We looked for the biaxial strain in the (001) plane that brings the density of VF2 (rutile) to 3.659 g/cm³ (tolerance 0.005 g/cm³), calculating with PBE+U in SIESTA 5.4.2. Only -1, -0.5, 0, +0.5 and +1 % can be used as settings for the runs.

The first run, at 0 %, gives 3.707 g/cm³. Because stretching a crystal usually lowers its density, a result that is too high calls for a move towards +0.5 %. That run gives 3.684 g/cm³. Linearly, the target should lie near +1.04 %. The closest setting available is +1 %, and it gives 3.661 g/cm³. This is close enough to 3.659 g/cm³, and the search ends after three runs.

The runs described above are listed below in the order in which they were carried out.

```
strain (%)  density (g/cm³)
0                     3.707
0.5                   3.684
1                     3.661
```